Here I determine the strain along [111] under uniaxial stress at which CdS (zinc blende) reaches a volume per atom of 25.51 Å³, within 0.01 Å³, by calculation with AM05 in SIESTA 5.4.2. Only the following settings can be computed: -1, 0, +1 and +2 %.

A first run at 0 % yields 25.32 Å³. The result is too low. I know that stretching a crystal usually gives it more volume, so the next setting is +2 %. It gives 25.51 Å³. This is within the tolerance, so the search ends here after two runs.